Calculations with r2SCAN in VASP are used to find the strain along [100] under uniaxial stress at which the volume per atom of AlGaAsN (Pmm2) comes to 16.105 Å³, allowing a deviation of 0.006 Å³. The available settings are restricted to -0.75, 0, +0.75 and +1.5 %, and no intermediate values can be computed.

Starting at 0 %, one obtains 16.061 Å³.

The next run uses +0.75 % and gives 16.105 Å³. This setting was chosen because the value so far was too low, and stretching a crystal usually gives it more volume.

This value lies within the tolerance, so no further runs are needed.